The question is at which pressure the volume per atom of ScZn2Se3F (P-6m2) comes to 16.9 Å³, within 0.1 Å³. It was answered by calculations with r2SCAN using VASP. Only the values 0, 2, 4 and 8 GPa can be sampled in the calculations.

Initially, a value of 16.3 Å³ was obtained at 8 GPa. Because pressure lowers the volume per atom, a value that is too low indicates on which side the next setting should lie. Accordingly, 2 GPa was tried, with a result of 17.2 Å³.

A straight line through the last two runs reaches the target at about 4.0 GPa. The nearest available setting, 4 GPa, gave 16.9 Å³. With this, the target was reached to within the tolerance after three runs in total.